Using PBE in SIESTA 5.4.2, I searched for the biaxial strain in the (110) plane at which ZrNbN2 (P4/mmm) has a density of 7.79 g/cm³, with a tolerance of 0.02 g/cm³. Because the available runs cover just -3.6, -2.4, -1.2 and 0 %, the question can only be answered to the resolution of these settings.

I started at -2.4 %, which gives 7.94 g/cm³. It is known that stretching a crystal usually lowers its density. As the result up to this point was too high, this pointed towards -1.2 %, which gave 7.79 g/cm³. The result is within the tolerance of the target, so the search finished after two runs.